Among 10 crystals that contain sodium, the search looks for a minimum optical phonon frequency of 112 cm⁻¹, within 2 cm⁻¹. Each candidate receives its own calculation with PBEsol in GPAW.

The following table gives the bulk modulus of each candidate from earlier calculations.

| candidate | structure | bulk modulus (GPa) |
|---|---|---|
| Na6BiAs | P-6m2 | 20.57 |
| NaSn2AsBr2 | P-6m2 | 32.86 |
| Na5Br2Cl3 | C2/m | 24.50 |
| NaAg3I4 | P-43m | 25.56 |
| NaLi5Bi2 | P3m1 | 24.54 |
| NaSb | P4/mmm | 37.43 |
| Cs2NaI3 | P-3m1 | 11.67 |
| NaInTe2 | R-3m | 32.25 |
| NaZn2 | P6/mmm | 37.85 |
| Na2CdSnTe4 | I-42m | 23.56 |

The search relies on a trend from earlier results for crystals that contain sodium: where the bulk modulus is higher, the minimum optical phonon frequency is mostly higher as well. The first result, for NaLi5Bi2, is 37 cm⁻¹. That is too low, so the next candidate has a higher bulk modulus: NaSb, with a bulk modulus of 37.43 GPa. It gives 113 cm⁻¹. This crystal is the one the search looks for, so the search stops here.